The biaxial strain in the (001) plane giving Sc3AlIn3N7 (Cm) a volume per atom of 11.754 Å³ (within 0.030 Å³) is sought. Each run uses r2SCAN in VASP 6.6.1. Runs are available only at 0, +1, +2 and +3 %.

Run 1, at 0 %: 11.564 Å³. +2 % was chosen next because stretching a crystal usually gives it more volume and the value so far is too low. It gives 11.912 Å³.

Estimate by straight line: +1.1 %. Next run at +1 %: 11.736 Å³. The result is close enough to 11.754 Å³. Search ends.